# Finding a crystal with a given longitudinal speed of sound among crystals of space group Cm that contain oxygen

This record follows a search through 14 crystals of space group Cm that contain oxygen for a longitudinal speed of sound of 7.859 km/s, within 0.100 km/s. Each candidate is calculated in turn with rigid-ion Morse, using LAMMPS. Each candidate's mean atomic mass is known in advance and appears in the table below.

| candidate | mean atomic mass (u) |
|---|---|
| MgZnSn2O6 | 42.3 |
| Mg2TiSiO6 | 22.1 |
| Sc2SiGeO7 | 27.5 |
| CaZrO3 | 35.9 |
| Li4SiGeO6 | 18.7 |
| Mg2GeSnO6 | 33.6 |
| ZrSi2SnO8 | 32.8 |
| MgCo3O4 | 33.1 |
| Mg4Zn3O7 | 29.0 |
| Zn5CoO6 | 40.2 |
| ZnCoO2 | 39.1 |
| Mg2ZrTi3O10 | 27.7 |
| Mg2SiGeO6 | 24.5 |
| MgZnO2 | 30.4 |

Among crystals of space group Cm that contain oxygen, a higher mean atomic mass has mostly gone with a lower longitudinal speed of sound in earlier results. We use this to pick the next candidate.

1. For the first candidate, Mg2SiGeO6, the longitudinal speed of sound comes out as 7.726 km/s.
2. Since the value falls short of the target, Mg2TiSiO6 was taken next because of its lower mean atomic mass of 22.1 u. The result is 7.892 km/s.

This crystal is the one the search was for. It took two runs to find it.